**Tuning the longitudinal speed of sound of ThPd3 (P6_3/mmc) by share of Th replaced by Hf**

At which share of Th replaced by Hf does the longitudinal speed of sound of ThPd3 (P6_3/mmc) reach 4.468 km/s, within 0.020 km/s? Calculations with MACE-MPA-0 in MACE 0.3.16 answer this. The settings available for runs are 0, 25, 50 and 75 %, and no others.

At 75 %, the first run yields 4.663 km/s. The first run sat at the edge of the available settings. Its value came out too high. All remaining candidates lie on one side, and 25 % is next. It yields 4.383 km/s. A linear estimate from the last two runs points to about 40 %. We run at 50 %, the closest setting available. The result is 4.457 km/s. The tolerance is met, so the search ends. It took three runs in total.